## Choice of biaxial strain in the (110) plane for a target volume per atom in Re2MoO9 (P4/mmm)

The biaxial strain in the (110) plane at which the volume per atom of Re2MoO9 (P4/mmm) equals 13.71 Å³, to within 0.04 Å³, is found by calculations in VASP with LDA. Only the following settings are available for calculation: 0, +1.5, +3 and +4.5 %.

A first calculation at 0 % returns 13.24 Å³.

The last result is too low, and stretching a crystal usually gives it more volume. Accordingly, +3 % is tried next. It yields 13.71 Å³. The deviation from the target 13.71 Å³ is within the tolerance. The search ends here.